**Search over pressure for a target lattice parameter a of SrHfP2 (R-3m)**

The question here is at which pressure the lattice parameter a of SrHfP2 (R-3m) comes within 0.002 Å of 3.851 Å. I answered it with PBEsol calculations in the unnamed plane-wave code. My runs can be set up at 0, 0.5, 1, 1.5 and 2 GPa and nowhere else.

A first calculation at 0.5 GPa gives 3.843 Å.

The current value is too low. From physics, pressure usually shortens the lattice parameters. The next setting is therefore 0 GPa, and there the value is 3.851 Å. This is within the tolerance, so I ended the search here.